For AuBi (NiAs type), we look for the share of Bi replaced by In that brings the density to 12.85 g/cm³, allowing a tolerance of 0.09 g/cm³. Each run is a calculation with HSE06 in the unnamed plane-wave code. The calculations are limited to a fixed set of settings, namely 0, 16.7, 50, 83.3 and 100 %, and no values in between are available.

At 83.3 %, the starting point, the result is 11.81 g/cm³. The result lies below the target, and one run alone does not tell us the direction. At 100 % we get 11.51 g/cm³.

The straight line through the two most recent results crosses the target close to 25 %. So we run at 16.7 %, the nearest setting, and get 12.91 g/cm³. This is within the tolerance, and the search is complete after three runs.